Which of 10 crystals that contain barium has a volume per atom of 21.343 Å³, within 0.500 Å³? The volume per atom is calculated for one candidate at a time with PET-OMat-S in UPET.

Known values of mean atomic mass for the candidates are as follows.

| candidate | mean atomic mass (u) |
|---|---|
| BaRh2B2 (I4/mmm) | 72.95 |
| BaZnO2 (P3_121) | 58.68 |
| Ba2NbFeO6 (Amm2) | 51.94 |
| BaTaInSi2 (Cmmm) | 97.85 |
| BaYCuRuO5 (P4mm) | 52.32 |
| BaCa2Ti3O9 (Cmmm) | 33.67 |
| BaHfAl2O6 (R3) | 46.58 |
| BaNa2IN (P4/mmm) | 64.84 |
| BaAl2SnO6 (P4/mmm) | 40.60 |
| BaCoO3 (P6_3/mmc) | 48.85 |

For crystals that contain barium, earlier results indicate that the volume per atom mostly rises with the mean atomic mass: a higher mean atomic mass usually means a larger volume per atom. This informs the selection.

Starting with BaCoO3, the result is 13.623 Å³. Too low, so the search turns to a higher mean atomic mass, choosing BaRh2B2 (72.95 u), which gives 17.862 Å³. A straight line through the last two results puts the target at a mean atomic mass of about 92.74 u. Of those left, BaTaInSi2 comes nearest (97.85 u) and gives 23.547 Å³. The results so far and the search rule place the sought crystal at a mean atomic mass between 72.95 u and 97.85 u, but none of the remaining candidates falls in this range. The closest result, 23.547 Å³, was obtained for BaTaInSi2.